At which pressure does the volume per atom of CsSrBr3 (P1) come to 38.218 Å³, within 0.500 Å³? We answer this with PBE calculations in VASP 6.6.1. Calculations are available only at 0, 1, 2 and 4 GPa.

A first run at 1 GPa returns 41.539 Å³. The value so far is too high. Since pressure lowers the volume per atom, the next run used 2 GPa, which gave 39.793 Å³.

The last step went the right way, yet not far enough. A further run at 4 GPa gives 37.199 Å³. Neither 2 GPa nor 4 GPa reaches 38.218 Å³ within the tolerance, although the two neighbouring settings bracket it. A linear fit through both results gives about 3.2 GPa. The best available setting is 4 GPa, with 37.199 Å³.